Searching crystals of space group P3m1 for a wanted effective hole mass

Goal: an effective hole mass of 0.598 mₑ, within 0.010 mₑ, among 8 crystals of space group P3m1. Method: r2SCAN+D3(BJ) in GPAW 26.7.0, applied to one candidate after another. These calculations use structures that were relaxed with PBE+D3(BJ). The following table lists the minimum direct gap of the candidates. All values come from earlier calculations.

```
candidate    minimum direct gap (eV)
ZnPbNCl                          2.1
Ga6In2Se5S3                      1.2
Ga4In4Se5S3                      1.0
Al4Te2SeS                        1.7
GaIn3Se3S                        0.8
Ga7InSe8                         1.1
Sn3SeS5                          1.6
AlGa4In3Te8                      0.8
```

Earlier results on crystals of space group P3m1 help here. Where the minimum direct gap is larger, the effective hole mass is mostly larger. The next candidate is chosen on this basis. We calculate ZnPbNCl first. Its effective hole mass is 1.158 mₑ. The result is too high. Ga6In2Se5S3 has a smaller minimum direct gap, namely 1.2 eV. It comes out at 0.333 mₑ. The linear estimate from the last two results is a minimum direct gap of about 1.5 eV. Among the remaining candidates, Sn3SeS5 is nearest, with 1.6 eV. The result is 0.595 mₑ. The target was 0.598 mₑ. This crystal meets it, so the search stops here.